Progress on finding the share of S replaced by Se that gives CaS (rock salt) the wanted volume per atom

At what share of S replaced by Se does the volume per atom of CaS (rock salt) come to 26.14 Å³, within 0.20 Å³? To answer this, we ran calculations with r2SCAN in VASP at a sequence of settings. The set of settings we were able to run comprises 0, 25, 50, 75 and 100 % and nothing else.

At 75 %, the first calculation returned 25.45 Å³. As the value fell short of the target and one point could not show the way, we added a run at 25 %, which returned 23.94 Å³.

The last two runs, joined by a straight line, point to about 98 %. At 100 %, the nearest setting we could use, the calculation gave 26.24 Å³. This lies within the tolerance, so the search ended here after three runs.